**Screening crystals that contain niobium for a given shear modulus**

The aim is to find which of 13 crystals that contain niobium has a shear modulus of 52 GPa, within 7 GPa. The shear modulus is calculated for one candidate at a time with PET-MAD-S 1.6 in UPET.

From earlier calculations, the formation energy of each candidate is known. The values are given in the following table.

```
candidate           formation energy (eV/atom)
NbW4MoC6 (P-6m2)                         −0.26
Zr2TiNbN4 (Cmmm)                         −1.72
Nb3VC2N2 (P-6m2)                         −0.83
Nb2VCN2 (I4/mmm)                         −1.01
HfNbN2 (Pmm2)                            −1.52
NbBi (I4_1md)                             0.18
NbGe2 (I4/mmm)                           −0.22
Ta2NbN3 (P-6m2)                          −1.36
NbN (I4_1md)                             −1.34
Ti3Nb3Ga2 (Pmm2)                         −0.29
Nb12Al2GaSn (Fm-3)                       −0.23
Zr3Nb3C2N4 (P4mm)                        −1.40
NbAu3 (P4/mmm)                           −0.11
```

The choice was guided by earlier results for crystals that contain niobium, in which a higher formation energy mostly comes with a lower shear modulus.

Starting with Nb3VC2N2, the calculated shear modulus is 86 GPa.

The result is too high, so a crystal with a higher formation energy is chosen next: Ti3Nb3Ga2, with −0.29 eV/atom. It gives 47 GPa.

With this result the search is complete: this crystal is the one required.